Finding the pressure at which CdPtH6 (R-3) attains a chosen band gap

The aim here is to find at which pressure the band gap of CdPtH6 (R-3) comes to 1.68 eV, within 0.02 eV. I answer this with r2SCAN calculations in Quantum ESPRESSO 7.5. All calculations start from structures that I relaxed previously with PBEsol. Calculations can be carried out only at the following settings: 0, 1.5, 3 and 6 GPa.

I began at 0 GPa and obtained 1.29 eV. My first run, at an end of the range of settings, fell short of the target. With every remaining setting on one side of it, I continued with 3 GPa and obtained 1.56 eV. Since the change was in the right direction but too small, I pushed further, to 6 GPa, and found 1.68 eV. This lies within the tolerance around the target of 1.68 eV, so I ended the search after three runs.